# Finding a crystal with a wanted maximum zone-centre phonon frequency without LO shift among crystals of space group Pm-3m

In this example, the question is which of 13 crystals of space group Pm-3m has a maximum zone-centre phonon frequency without LO shift of 468.18 cm⁻¹, within 20.00 cm⁻¹. We calculate the maximum zone-centre phonon frequency without LO shift for one candidate at a time, using HSE06 in the unnamed plane-wave code. Earlier calculations give the bulk modulus of each candidate, listed in the table below.

```
candidate,bulk modulus (GPa)
Y3MgN,76
Y3GaO,89
Y3ScO,66
Ba3GaO,34
HfIn3N4,186
MgSc3O,91
HfNb3CN3,324
Al3InSe4,63
Sc3CuO,109
La3InO,71
ZrV3C4,298
NbV3C4,335
Y3MgO,73
```

For crystals of space group Pm-3m, earlier results show a common pattern: when the bulk modulus is higher, the maximum zone-centre phonon frequency without LO shift is mostly higher as well. Let's use that to pick candidates. As a first try, Ba3GaO gives 160.52 cm⁻¹. Because the result is too low, we choose HfIn3N4, whose bulk modulus of 186 GPa is higher. Its result is 490.22 cm⁻¹. Because the result is too high, we choose Sc3CuO, whose bulk modulus of 109 GPa is lower. Its result is 466.20 cm⁻¹. This is the crystal we were looking for, so the search is finished.